For Ba2LaTaO6 (C2/m), the question was which biaxial strain in the (001) plane would bring the in-plane stress to 1.6 GPa, within 0.4 GPa. Runs with PBEsol in VASP 6.6.1 were made to settle it. The available settings were -2, -1, +1 and +2 %, and no calculations were made between or beyond them.

At −1 %, the first calculation gave −1.8 GPa.
At this stage the value was too low. It is known that more stretching needs more tensile stress. The search therefore continued with +2 %, and the result was 3.4 GPa.
Treating the last two results as lying on a straight line gave an estimate of about +1.0 %, so the next run was made at +1 %, yielding 1.7 GPa.
The value was within the tolerance of the target, which ended the search.